The aim is to find, among 15 films with (11-20) faces, one with a surface energy of 1.571 J/m² to within 0.060 J/m². I compute the surface energy for one candidate at a time using SevenNet-0+D3(BJ) in SevenNet 0.13.0. The table gives the mean nearest-neighbour distance of every candidate, as obtained in earlier calculations.

| candidate | crystal structure | film | mean nearest-neighbour distance (Å) |
|---|---|---|---|
| AlGaIn2O6(11-20) | R-3 | 7.9 Å | 1.9379 |
| HgCdSe2(11-20) | P3m1 | 4.4 Å | 2.5891 |
| MgSnO3(11-20) | R-3 | 5.3 Å | 2.0137 |
| MgCdS2(11-20) | R3m | 8.1 Å | 2.4256 |
| ZnCdSe2(11-20) | P3m1 | 8.3 Å | 2.4810 |
| Ga2AsP(11-20) | R3m | 5.8 Å | 2.3621 |
| AlGa3Sb2As2(11-20) | P3m1 | 6.3 Å | 2.4986 |
| Al2AsP(11-20) | P3m1 | 9.8 Å | 2.3734 |
| AlGaO3(11-20) | R3c | 9.8 Å | 1.8623 |
| ScAlInN3(11-20) | P3m1 | 7.8 Å | 2.0570 |
| InGaZnO4(11-20) | R3m | 5.0 Å | 1.9493 |
| AlGa4As5(11-20) | R3m | 8.1 Å | 2.4355 |
| MgZnO2(11-20) | P3m1 | 6.5 Å | 1.9225 |
| AlGa2Sb3(11-20) | P3m1 | 8.6 Å | 2.6359 |
| GaInAsP(11-20) | P3m1 | 4.1 Å | 2.4160 |

Earlier results for films with (11-20) faces show that those with a larger mean nearest-neighbour distance mostly have a lower surface energy. I use this trend to guide the choice of the next candidate.

1. A first calculation for Ga2AsP(11-20) yields 0.899 J/m².
2. Too low. A crystal with a smaller mean nearest-neighbour distance comes next, namely MgSnO3(11-20) at 2.0137 Å, which gives 1.534 J/m².

The value agrees with 1.571 J/m² within the tolerance, so this crystal is the answer to the search.